Picking out one of the crystals of space group I-42m that contain sulfur by its elastic constant C33

The task: find, among 14 crystals of space group I-42m that contain sulfur, a crystal whose elastic constant C33 is 49.0 GPa, within 2.0 GPa. Each candidate gets its own PET-OMat-S calculation in UPET.

Earlier calculations give the formation energy of each candidate:

```
candidate   formation energy (eV/atom)
NaAlHg2S4                      -0.6680
MgCd2HgS4                      -0.7066
Li2Cu2WS4                      -0.4610
Li2Cu2SnS4                     -0.5013
AlCd2AgS4                      -0.7109
InCd2CuS4                      -0.5616
Zn2AlAgS4                      -0.7868
Mg2InCuS4                      -0.9465
MgCu2SiS4                      -0.7150
Li2Cu2MoS4                     -0.5531
NaAg2PS4                       -0.4431
GaAgHg2S4                      -0.3195
TiCdCu2S4                      -0.7085
AlAgHg2S4                      -0.4435
```

The choice follows a trend seen in earlier results for crystals of space group I-42m that contain sulfur. Those with a higher formation energy mostly have a lower elastic constant C33. The first candidate is TiCdCu2S4. It gives 87.2 GPa. The value is too high. Next comes NaAg2PS4, whose formation energy of -0.4431 eV/atom is higher, and it gives 48.4 GPa. With this crystal the search is complete after two runs, since it is the one we are looking for.